Adjusting biaxial strain in the (11-20) plane to reach a set volume per atom for NaScF4 (P-6)

At which biaxial strain in the (11-20) plane does the volume per atom of NaScF4 (P-6) come to 10.460 Å³, within 0.020 Å³? This is determined by calculations with PBEsol in Quantum ESPRESSO. Calculations are restricted to the settings -1, 0, +1 and +2 %.

A first run at 0 % gives a value of 10.551 Å³. Status: the value is too high. It is known that stretching a crystal usually gives it more volume. Setting −1 % lies on the side this indicates, and its result is 10.460 Å³. That meets the target of 10.460 Å³ within the set tolerance, so no further runs are needed.